## Finding the biaxial strain in the (010) plane that gives AlInCu2O4 (C2/m) the wanted band gap

Calculations with PBE+U+D3 in SIESTA were used to determine the biaxial strain in the (010) plane for which AlInCu2O4 (C2/m) reaches a band gap of 1.193 eV, within 0.010 eV. The geometries used here come from earlier relaxations with PBEsol. The available runs are restricted to -1, -0.5, 0, +0.5 and +1 %, and intermediate settings were not computed.

Starting at 0 %, we obtain 1.110 eV. As the result is too low and the direction is not yet known, a second run at +0.5 % followed, giving 1.058 eV. A straight line through the last two runs reaches the target at about −0.80 %. The nearest available setting is −1 %, which gives 1.215 eV. Since the results at −1 % and 0 % bracket the target, the next run was at −0.5 %, in between. It gives 1.163 eV. None of the available settings gives a result within the tolerance of the target. The target, 1.193 eV, sits between the results at the adjacent settings −1 % and −0.5 %. The closer one is −1 %, at 1.215 eV, and linear interpolation places the target at roughly −0.79 %.